### Search for the thickness of a film with (010) faces at which TaNbP2 (Pmm2) reaches a set mean nearest-neighbour distance

The question is at which thickness of a film with (010) faces the mean nearest-neighbour distance of TaNbP2 (Pmm2) reaches 2.5063 Å, within 0.0007 Å. I answer it with SevenNet-0 calculations in SevenNet. The set of settings I can compute is fixed to 5, 8.3, 11.6 and 14.9 Å, and no other setting can be checked.

I start at 8.3 Å. The result is 2.4927 Å. This is too low. With only one run, I cannot tell which way to go, so I try 5 Å next. It gives 2.4926 Å. I reverse the direction and run at 11.6 Å. It yields 2.4990 Å. The last change was correct in direction but insufficient. The run at 14.9 Å gives 2.5060 Å. This is within the tolerance, so I stop here.